The search concerns which of 8 crystals that contain aluminium has a transverse speed of sound of 2.598 km/s to within 0.050 km/s. Candidates are evaluated one by one using MACE-MPA-0 in MACE 0.3.16. Earlier calculations provide the mean nearest-neighbour distance of every candidate, and these values are collected below.

| candidate | structure | mean nearest-neighbour distance (Å) |
|---|---|---|
| Al2In4B2Sb7As | Amm2 | 2.50 |
| AlB5O | C2/m | 1.64 |
| AlGa2As2P | Pm | 2.42 |
| AlGa6InO12 | P1 | 1.88 |
| Al4CoNiPt2 | Pm | 2.47 |
| YScAlInO6 | R3 | 2.03 |
| Y2ScAlO6 | P-6m2 | 2.03 |
| ThAl3 | P6_3/mmc | 2.85 |

The choice of candidates is guided by earlier results for crystals that contain aluminium, in which those with a larger mean nearest-neighbour distance mostly show a lower transverse speed of sound. A value of 3.083 km/s is obtained for AlGa6InO12, the first candidate. Since this result is too high, a crystal with a larger mean nearest-neighbour distance is selected next: YScAlInO6, with 2.03 Å, which gives 3.770 km/s. This result for YScAlInO6 runs counter to the rule of thumb, so the mean nearest-neighbour distance cannot be the sole determining factor. The search continues with the remaining candidates. As the result is too high, Al4CoNiPt2 is calculated next, its mean nearest-neighbour distance of 2.47 Å being larger. It yields 2.631 km/s. With this value, the target of 2.598 km/s is reached, and this crystal was taken as the answer after three runs.